At which biaxial strain in the (0001) plane does the density of Cu2SeS (P3m1) reach 5.67 g/cm³, within 0.01 g/cm³? Calculations with PBEsol in VASP 6.6.1 are used to answer this question. Within this study, a crystal can be computed at -2.25, -1.5, -0.75 and 0 % only.

At 0 %, the starting point, the calculation returns 5.62 g/cm³.

It is well established that stretching a crystal usually lowers its density. As the current result was too low, the setting -0.75 % was the sensible next choice, and it returned 5.67 g/cm³. With this result inside the tolerance, the search is complete after two runs.